## Screening films that contain carbon for a target electron affinity

Target: an electron affinity of 3.993 eV, within 0.090 eV, among 8 films that contain carbon. Candidates are calculated one at a time with RPBE in GPAW. The crystal structures were relaxed beforehand with PBEsol.

For each candidate, the band gap is already available from earlier calculations. Values are listed below.

```
candidate,crystal structure,film,band gap (eV)
BaCSNCl(010),P2_1/m,4.6 Å,4.27
SiC(10-10),wurtzite,"10.7 Å, H-capped",2.77
BPC2(110),P222_1,14.3 Å,0.43
TiSiC2(11-20),P3m1,9.7 Å,0.96
SiC2(11-20),P-3m1,4.4 Å,0.19
SnGeSiC(11-20),P3m1,7.4 Å,0.32
Si5Ge2C3(100),C2,11.4 Å,0.32
TaSi3C4(11-20),P3m1,6.3 Å,0.46
```

Among films that contain carbon, a larger band gap mostly goes with a smaller electron affinity, according to earlier results. The search uses this.

First candidate: BPC2(110). Its electron affinity is 4.519 eV. A candidate with a larger band gap should bring the value down. The next one is TiSiC2(11-20), whose band gap is 0.96 eV, and it gives 3.140 eV. A straight line through the last two results puts the target at a band gap of about 0.63 eV. Nearest among those left: TaSi3C4(11-20) (0.46 eV), giving 3.957 eV. With a target of 3.993 eV, this crystal meets the criterion, and no further crystals are needed.